# Searching crystals that contain tin for a target minimum direct gap

Among 11 crystals that contain tin, we look for a minimum direct gap of 0.5 eV, with a tolerance of 0.1 eV. The minimum direct gap is calculated with LDA in GPAW, one crystal after another. Structure relaxation had been done separately, with rev-vdW-DF2. For guidance, the table below gives the known mean atomic mass of each candidate.

| candidate | structure | mean atomic mass (u) |
|---|---|---|
| SrSn3O4 | Cm | 63.5 |
| Mg2CdSnO4 | P4mm | 43.0 |
| SnPbTeS | Amm2 | 121.4 |
| ZnSn2F6 | Immm | 46.3 |
| ZnSnO2 | Aem2 | 54.0 |
| CuSn2SbBr8 | P4mm | 88.5 |
| SnPbI4 | P2/m | 138.9 |
| Sn3SO6 | Cmcm | 48.4 |
| MgGe2Sn3O6 | P4mm | 51.8 |
| Sn2SeS | Pmc2_1 | 87.1 |
| ZrPt2SnS8 | P2 | 71.4 |

In earlier results for crystals that contain tin, a higher mean atomic mass usually came with a smaller minimum direct gap. The search makes use of this. For Mg2CdSnO4, the first candidate, the minimum direct gap is 1.0 eV. This is too high, so we go to a crystal with a higher mean atomic mass: SrSn3O4, whose mean atomic mass is 63.5 u. It gives 0.9 eV. Since the value is too high, we move to ZrPt2SnS8, which has a higher mean atomic mass (71.4 u). The result is 1.2 eV. The result for ZrPt2SnS8 moved away from the target, against the rule of thumb. So the mean atomic mass is not all that counts. We continue the search. We need a lower value, so we choose CuSn2SbBr8 with its higher mean atomic mass of 88.5 u. It gives 0.5 eV. So this is the crystal that matches the target of 0.5 eV, and the search ends.